### Choice of the share of Ta replaced by V for a wanted transverse speed of sound in TaN (WC type)

The transverse speed of sound of TaN (WC type) is to be brought to 4.2 km/s, within 0.1 km/s. The required share of Ta replaced by V is found by runs with PBEsol, done in the unnamed plane-wave code. Only the settings 0, 33.3, 66.7 and 100 % are available for runs.

The first run is made at 66.7 %. It gives 5.1 km/s. This result is too high. To find the direction, a second run is needed. At 100 %, it gives 6.6 km/s. By a linear estimate, about 47 % is needed. This is rounded to 33.3 %. There, 4.4 km/s is obtained. The last step went the right way, but not far enough. So 0 % is tried, further on. It gives 4.1 km/s. This lies within the tolerance of the target. The search is finished after four runs. Interpolated between runs, the exact value 4.2 km/s would lie at about 11.1 %.